Finding a target formation energy among crystals that contain cadmium

Among 11 crystals that contain cadmium, one with a formation energy of -0.8297 eV/atom, within 0.0700 eV/atom, was sought. Each candidate was calculated in turn with PBEsol in VASP. Known values of mean atomic mass for the candidates are listed below.

```
candidate             mean atomic mass (u)
Ga2CdSe4 (P-42m)                     81.11
Mg2ZnCd2O5 (Cm)                      41.88
Cd6Te2SeS3 (P3m1)                    92.07
ZnCdO2 (I4_1/amd)                    52.45
CdSnAsP (I2_12_12_1)                 84.25
Mg3CdO4 (P-4m2)                      31.17
CrCdTeSe (R3m)                       92.74
CdHg2TeSe2 (Imm2)                   133.19
Na2CdSe2 (Ibam)                      63.27
Be2Cd4Te3Se3 (P3m1)                  90.61
Al2Cd3Pt3 (Pmm2)                    122.05
```

Earlier results for crystals that contain cadmium showed that those with a higher mean atomic mass mostly had a higher formation energy. This guided the choice of candidates.

The first candidate was CdSnAsP, with a formation energy of -0.0816 eV/atom. Since the value was too high, Mg2ZnCd2O5 was calculated next, as its mean atomic mass of 41.88 u was lower. The result was -1.7695 eV/atom. From the last two results, a straight line pointed to a mean atomic mass of about 65.47 u. The remaining crystal closest to this was Na2CdSe2, with 63.27 u. Its result was -0.8461 eV/atom. The value was within the tolerance, so this crystal was taken as the result of the search.